At what thickness of a film with (0001) faces does the work function of Li2AuP (P6_3/mmc) reach 1.80 eV, within 0.02 eV? Calculations with PBE in the unnamed plane-wave code are used to answer this. The available runs are limited to the settings 3.9, 7.8, 11.7 and 15.6 Å.

The initial run is made at 11.7 Å and gives 1.86 eV. The result lies above the target. To learn which way to go, a second calculation is made at 7.8 Å, giving 1.81 eV. That result lies within the tolerance, and the search is complete.